We search for the pressure that brings the lattice parameter a of YOs2ReSi2 (Cmmm) to 5.5693 Å, within 0.0030 Å, using PBE calculations in VASP 6.6.1. The available settings are limited to 0, 1.5, 3, 4.5 and 6 GPa.

Starting at 0 GPa, the result is 5.5837 Å. Because pressure usually shortens the lattice parameters, a value that is too high points to the next setting, 3 GPa. It gives 5.5543 Å. The last two runs, joined by a straight line, point to about 1.5 GPa. The nearest setting, 1.5 GPa, gives 5.5687 Å. This is within tolerance of the target, 5.5693 Å, and the search ends after three runs.